MACE-MPA-0 calculations in MACE locate the biaxial strain in the (100) plane that gives Pt4SiGe3 (Pm) a density of 12.77 g/cm³, within 0.02 g/cm³. The setup permits calculations at -2, -1, 0, +1 and +2 % and at no other settings.

The first run, at 0 %, gives 13.02 g/cm³.
The current result is too high, and stretching a crystal usually lowers its density. The search therefore tries +2 % next and obtains 12.77 g/cm³.
The result lies within the tolerance, which ends the search after two runs.